How to tune the mean nearest-neighbour distance of InS (C2/m) through the number of layers

We look for the number of layers at which InS (C2/m) has a mean nearest-neighbour distance of 2.5485 Å. A result within 0.0010 Å of this counts as a match. All runs use r2SCAN+D4 in the unnamed code. To answer this, we work with a short list of settings: 1, 2, 3 and 5 layers. No other settings can be used for the runs.

To start, we run the calculation at 1 layer. It gives 2.5250 Å.

A value that is too low at an extreme setting narrows the search a good deal: only the settings on one side are left. Following this, we move on to 2 layers. The calculation gives 2.5379 Å.

The value moved toward the target without reaching it. The next run goes further, to 3 layers, and gives 2.5445 Å.

We moved in the right direction, but not far enough. So we go on to 5 layers and get 2.5481 Å.

That result lies within the tolerance, and we can stop here. The search took four runs.